**Search for a given maximum zone-centre phonon frequency without LO shift in crystals of two elements**

Aim: among 11 crystals of two elements, find one with a maximum zone-centre phonon frequency without LO shift of 369 cm⁻¹, within 20 cm⁻¹. Candidates are calculated one by one with rSCAN in VASP 6.6.1. Earlier calculations already provide the mean nearest-neighbour distances of the candidates, shown here:

| candidate | structure | mean nearest-neighbour distance (Å) |
|---|---|---|
| KCl | rock salt | 3.138 |
| ZrC | zinc blende | 2.201 |
| InP | wurtzite | 2.553 |
| NbP | I4_1md | 2.544 |
| InAs | wurtzite | 2.644 |
| AlN | wurtzite | 1.884 |
| ScN | rock salt | 2.252 |
| YSe | rock salt | 2.877 |
| InAs | zinc blende | 2.646 |
| GaAs | wurtzite | 2.453 |
| WO3 | ReO3 type | 1.902 |

Since a larger mean nearest-neighbour distance has mostly meant a lower maximum zone-centre phonon frequency without LO shift for crystals of two elements in earlier results, the next candidate is picked by its mean nearest-neighbour distance.

1. The search starts with GaAs, which gives 285 cm⁻¹.
2. To go up, the next choice is ScN, whose mean nearest-neighbour distance of 2.252 Å is smaller. It gives 319 cm⁻¹.
3. The linear estimate from the last two results is a mean nearest-neighbour distance of about 1.956 Å. The closest remaining candidate is WO3, at 1.902 Å: 588 cm⁻¹.
4. From the last two results, a straight line points to a mean nearest-neighbour distance near 2.187 Å. ZrC is nearest among those left, with 2.201 Å, and gives 528 cm⁻¹.

Outcome: none. By the search rule and the results so far, the mean nearest-neighbour distance should lie between 2.201 Å and 2.252 Å. No remaining candidate has a mean nearest-neighbour distance in that interval. The nearest value came from ScN (319 cm⁻¹).